**The in-plane stress of CaBrCl (P2/m) as a function of biaxial strain in the (001) plane**

For CaBrCl (P2/m), which biaxial strain in the (001) plane brings the in-plane stress to 0.3 GPa, give or take 0.1 GPa? We find out by running MACE-MPA-0 in MACE 0.3.16. In this set of calculations, runs are possible at -2.4, -1.2, +1.2 and +2.4 % and nowhere in between.

A first run at +2.4 % comes out at 0.6 GPa. So far the result is too high. We know that more stretching needs more tensile stress. That points us to -1.2 %, and this run gives -0.3 GPa. Going by a straight line through the two latest runs, the target sits at about +1.2 %. We run at +1.2 % and obtain 0.2 GPa. That meets the target, so we stop after three runs.